Tuning the band gap of SiGe (zinc blende) by adjusting the thickness of a hydrogen-capped film with (110) faces

The question is simple: for which thickness of a hydrogen-capped film with (110) faces does the band gap of SiGe (zinc blende) come to 2.195 eV, within a margin of 0.050 eV? Calculations with PW91 in VASP 6.6.1 supply the answer. Each structure had first been relaxed with PBEsol, a separate method from that used for the calculations themselves. The calculations can only be run at a fixed set of settings, however: 3.9, 5.9, 7.9 and 9.8 Å.

At 7.9 Å, the starting point, the result is 1.257 eV. That is too low, and a single run does not show which way to go, so a second is made at 5.9 Å. It gives 1.546 eV. We are heading the right way but have not gone far enough, so 3.9 Å comes next. It gives 2.174 eV. That lies within the tolerance, and no further runs are needed.